### Pressure as a control on the minimum direct gap of AlGaSbAs (R3m)

To determine the pressure that gives AlGaSbAs (R3m) a minimum direct gap of 0.41 eV (within 0.01 eV), I performed calculations with PBEsol in Quantum ESPRESSO 7.5. I did not relax the structures with the method used for the properties but beforehand, with PBE. The available data are limited to the settings 0, 1, 2 and 3 GPa.

The first run, at 0 GPa, gives 0.20 eV. I began at one end of the range of settings, and the result there was too low. All remaining candidates lie on the opposite side, so the second run uses 2 GPa. It gives 0.35 eV. A straight line through the last two runs reaches the target at about 2.8 GPa. The nearest available setting is 3 GPa, and there I obtain 0.41 eV. That is close enough to 0.41 eV, and the search is complete.